**Selecting from films that contain arsenic by electron affinity**

There are 14 films that contain arsenic to choose from. The aim is an electron affinity of 4.732 eV, within 0.050 eV. Candidates are calculated one after the other with PBE in VASP 6.6.1.

Earlier calculations give the band gap for every candidate. The following table lists them.

```json
[
  {"candidate": "Al3In2As3P2(11-20)", "crystal structure": "R3m", "film": "4.1 Å", "band gap (eV)": 1.9},
  {"candidate": "Al2Ga3As5(100)", "crystal structure": "Imm2", "film": "4.1 Å", "band gap (eV)": 1.7},
  {"candidate": "Ga2In3As4P(11-20)", "crystal structure": "R3m", "film": "4.2 Å", "band gap (eV)": 1.6},
  {"candidate": "GaInAsP(010)", "crystal structure": "Pmc2_1", "film": "14.3 Å", "band gap (eV)": 0.7},
  {"candidate": "Al3SbAsP(11-20)", "crystal structure": "P3m1", "film": "4.1 Å", "band gap (eV)": 1.9},
  {"candidate": "Cd2As2O7(110)", "crystal structure": "C2/m", "film": "11.1 Å", "band gap (eV)": 1.9},
  {"candidate": "Al10Ga5Sb6As9(100)", "crystal structure": "–", "film": "10 Å, Sb at the surface", "band gap (eV)": 0.4},
  {"candidate": "BAs(110)", "crystal structure": "zinc blende", "film": "11.9 Å", "band gap (eV)": 0.2},
  {"candidate": "Ga2InAsP2(100)", "crystal structure": "Imm2", "film": "8.1 Å", "band gap (eV)": 1.3},
  {"candidate": "Al2SbAs(11-20)", "crystal structure": "P3m1", "film": "8.4 Å", "band gap (eV)": 1.3},
  {"candidate": "GaInAs2(100)", "crystal structure": "C2", "film": "8.4 Å", "band gap (eV)": 0.9},
  {"candidate": "Al4AsP3(010)", "crystal structure": "Cm", "film": "7.9 Å", "band gap (eV)": 1.3},
  {"candidate": "GaInBiAs(11-20)", "crystal structure": "R3m", "film": "4.5 Å", "band gap (eV)": 1.0},
  {"candidate": "Ga5Sb4As(100)", "crystal structure": "Imm2", "film": "4.3 Å", "band gap (eV)": 1.0}
]
```

Among films that contain arsenic, a larger band gap mostly goes with a smaller electron affinity. We use this to guide the search.

The search starts with Ga2In3As4P(11-20), which gives 3.651 eV. Too low. We move to a smaller band gap and select Al10Ga5Sb6As9(100), with 0.4 eV. There the value is 4.272 eV. The value is too low. A smaller band gap is called for, so BAs(110) comes next (0.2 eV). The result is 4.920 eV. The search ends here without a match. The results so far, together with the rule that guided the search, place the wanted crystal at a band gap between 0.2 eV and 0.4 eV. None of the untried candidates lies in that range. The closest result was that of BAs(110), at 4.920 eV.